**Finding a crystal with a given longitudinal speed of sound among crystals of space group P3m1**

Which of 12 crystals of space group P3m1 has a longitudinal speed of sound of 4.800 km/s, within 0.200 km/s? To find out, we calculate the longitudinal speed of sound with PET-OMat-S in UPET, one candidate at a time. The mean atomic mass is already known for every candidate and is listed in the table below.

| candidate | mean atomic mass (u) |
|---|---|
| Al3CuPt | 67.9 |
| TaVC2 | 64.0 |
| Mg2ZnCdTe4 | 92.1 |
| ZnCdTe2 | 108.2 |
| Zn8Te3Se4S | 78.4 |
| Al3As2P | 43.6 |
| Y3Sc2InN6 | 46.3 |
| V3Ga2WC2 | 62.5 |
| Zn2CdHgO4 | 63.5 |
| MnFe2Co | 56.4 |
| In3P2N | 70.1 |
| Mg4SiGeO8 | 23.3 |

For crystals of space group P3m1, earlier results show that the mean atomic mass and the longitudinal speed of sound mostly move in opposite directions, so that a higher mean atomic mass goes with a lower longitudinal speed of sound. We used this trend to pick the next candidate.

The first candidate is ZnCdTe2, and its longitudinal speed of sound comes out as 3.295 km/s.

That lies below the target, so we move to Zn8Te3Se4S, which has a lower mean atomic mass of 78.4 u. The calculation gives 3.989 km/s.

Drawing a straight line through the last two results, we expect the target near a mean atomic mass of 43.6 u. The closest remaining candidate is Al3As2P (43.6 u), which yields 6.302 km/s.

From a linear estimate based on the last two results, a mean atomic mass of about 66.2 u should reach the target. The best match left is Al3CuPt, at 67.9 u, which gives 5.385 km/s.

That lies above the target, so we move to In3P2N, which has a higher mean atomic mass of 70.1 u. The calculation gives 4.671 km/s.

This is the crystal we were looking for, so the search ends here after five runs.